Target: a formation energy of -1.16 eV/atom, within 0.06 eV/atom, among 12 crystals that contain zinc. Candidates are calculated one at a time with PBEsol in the unnamed code. Earlier calculations give the following values of volume per atom for the candidates.

```
candidate          volume per atom (Å³)
ZnGa2GeN4 (I-42m)                 11.33
MgZnO2 (C2/m)                      9.53
ZnCuAgSiTe4 (I-4)                 27.47
NaScZn4As4 (P2/m)                 19.08
Zn3CdTe4 (P-4m2)                  29.38
Zn3GeO4 (P4/mmm)                  10.62
ZnSiSb2 (R3m)                     27.26
ZnS (wurtzite)                    19.22
MgZn4O5 (I4/mmm)                   9.64
KEuZn5Pd5 (Cmm2)                  17.61
MgZnSe2 (Pmc2_1)                  24.24
Mg3ZnC4N8 (R-3m)                  10.76
```

Among crystals that contain zinc, a larger volume per atom mostly goes with a higher formation energy, according to earlier results. The search uses this.

The first candidate is ZnGa2GeN4, with a formation energy of -0.44 eV/atom. Above target. MgZnO2, whose volume per atom is smaller at 9.53 Å³, gives -2.07 eV/atom. From a straight line through the last two points, the target corresponds to a volume per atom of about 10.53 Å³. Zn3GeO4, at 10.62 Å³, comes nearest among those left and yields -1.13 eV/atom. Zn3GeO4 meets the target of -1.16 eV/atom with -1.13 eV/atom, after three runs.